Target: a mean nearest-neighbour distance of 2.3532 Å, within 0.0300 Å. Candidates: 13 crystals that contain copper. Method: r2SCAN in VASP, one candidate per run. Known values of the mean atomic mass for all candidates are given in the following table.

| candidate | mean atomic mass (u) |
|---|---|
| Al2CuRh (P4mm) | 55.10 |
| CoCuAu2Sn4 (P2/m) | 123.91 |
| Cu2Ag10Sn3Sb (Pm) | 105.23 |
| CuSi2N3 (Cmc2_1) | 26.96 |
| ZnCu2SnSe3S (P1) | 72.52 |
| SmGa3Cu (I-4m2) | 84.61 |
| CdCu2GeS4 (I-42m) | 55.05 |
| CoCu5S8 (R-3m) | 45.22 |
| AlCoCuIr (P3m1) | 85.42 |
| CuBiF4 (R-3m) | 58.09 |
| CaCuH3 (cubic perovskite) | 21.33 |
| CuAuSnSb (P3m1) | 125.25 |
| Al5NiCuRu3 (Pm) | 56.04 |

Earlier results for crystals that contain copper show that those with a higher mean atomic mass mostly have a larger mean nearest-neighbour distance. This guides the choice of candidates.

CuAuSnSb is calculated first and gives 2.6959 Å. The result exceeds the target. The next candidate has a lower mean atomic mass: AlCoCuIr (85.42 u), which gives 2.5143 Å. Fitting a straight line to the last two points, the target corresponds to a mean atomic mass near 50.09 u. CoCu5S8, at 45.22 u, is the nearest candidate left and yields 2.2578 Å. The linear estimate is a mean atomic mass of about 60.17 u. Among the candidates not yet calculated, CuBiF4 is closest with 58.09 u. It gives 2.2946 Å. From a straight line through the two most recent results, the target lies at a mean atomic mass of about 78.58 u. The next run is therefore SmGa3Cu (mean atomic mass 84.61 u), giving 2.6497 Å. Above target. Next is ZnCu2SnSe3S, with a lower mean atomic mass (72.52 u). Result: 2.3636 Å. This meets the target of 2.3532 Å, so the search ends with this crystal after six runs.